At which biaxial strain in the (100) plane does the density of Li2CoRhO4 (C2/m) come to 5.651 g/cm³, within 0.006 g/cm³? We determine this with PET-OMat-S in UPET. Only the settings -1.5, -1, -0.5 and 0 % are open to calculation.

The first run, at 0 %, gives 5.579 g/cm³. The current result is too low. It is known that stretching a crystal usually lowers its density. The search accordingly steps to -0.5 %, where the value becomes 5.616 g/cm³. Drawing a straight line through the last two results, we expect the target at about -0.97 %. The nearest setting, -1 %, yields 5.654 g/cm³. This lies within the tolerance of the target, so the search ends.